At which strain along [11-20] under uniaxial stress does the volume per atom of GaS (R-3m) reach 21.782 Å³, within 0.030 Å³? We answer this with rev-vdW-DF2 calculations in VASP. Only the settings -1.2, 0, +1.2 and +2.4 % are admissible for the calculations.

The first run, at 0 %, gives 21.843 Å³. The value obtained so far is too high. It is known that stretching a crystal usually gives it more volume, so the search moves to -1.2 % and obtains 21.694 Å³. The target of 21.782 Å³ lies between the results for the neighbouring settings -1.2 % and 0 %, but neither is within the tolerance. The closest is 0 %, with 21.843 Å³. Linear interpolation between the two places the target at about -0.5 %.